Here the task is to find the biaxial strain in the (110) plane that brings the density of Zr2SiGeO8 (I-4m2) to 5.06 g/cm³, with a tolerance of 0.01 g/cm³. The runs are done with PBEsol in the unnamed plane-wave code. I can only run the calculation at -1, 0, +1 and +2 %, so I will restrict the search to these settings.

To start, I take 0 % and get 5.02 g/cm³. Since the value is too low and stretching a crystal usually lowers its density, I shift to -1 %. The result there is 5.06 g/cm³. This is close enough to the target of 5.06 g/cm³, and the search ends after two runs.